# Choice of shear strain between [001] and [100] for a required mean nearest-neighbour distance in CoNi2Si6 (I4/mmm)

We need the shear strain between [001] and [100] that brings the mean nearest-neighbour distance of CoNi2Si6 (I4/mmm) to 2.2771 Å, within 0.0010 Å. Runs are made with PET-OMAD-S in UPET 0.3.1. The run grid is fixed at 0, +2.25, +4.5 and +6.75 %. Points between these settings cannot be run.

First run, at 0 %: 2.3041 Å.

Run one was made at an extreme setting and came out too high. That leaves settings on one side only. +2.25 % is next, with a result of 2.2955 Å.

By a straight line through the last two results, the target lies at about +7.1 %. Closest setting: +6.75 %. It gives 2.2777 Å.

This is within the tolerance. The search ends after three runs.

For reference, each run is listed below in sequence.

```
strain (%),mean nearest-neighbour distance (Å)
0,2.3041
2.25,2.2955
6.75,2.2777
```